Calculations with PBE in the unnamed plane-wave code are run on 10 crystals of space group P-6m2, one after the other, until one has a density of 5.15 g/cm³ within 0.30 g/cm³.

The candidates and their known mean atomic mass are listed here.

| candidate | mean atomic mass (u) |
|---|---|
| Ca3TiBi2C | 85.44 |
| MnFe3 | 55.62 |
| GaAg2Sn | 101.04 |
| HfTiSbP | 94.77 |
| ZrIr6Si3Ge3 | 118.98 |
| La2ScAlO6 | 44.58 |
| HfRuN2 | 76.89 |
| NaAl2CuO4 | 25.56 |
| Mg2TeSe | 63.80 |
| Ru6WMo | 110.78 |

Earlier results for crystals of space group P-6m2 show that those with a higher mean atomic mass mostly have a higher density. This guides the choice.

1. A first calculation on ZrIr6Si3Ge3 gives 12.64 g/cm³.
2. To bring the value down, a crystal with a lower mean atomic mass is chosen. This is MnFe3 (55.62 u), which gives 8.96 g/cm³.
3. The result exceeds the target. We move to NaAl2CuO4, with a lower mean atomic mass of 25.56 u, and get 3.91 g/cm³.
4. To bring the value up, a crystal with a higher mean atomic mass is chosen. This is La2ScAlO6 (44.58 u), which gives 5.09 g/cm³.

This meets the target of 5.15 g/cm³. The search ends here.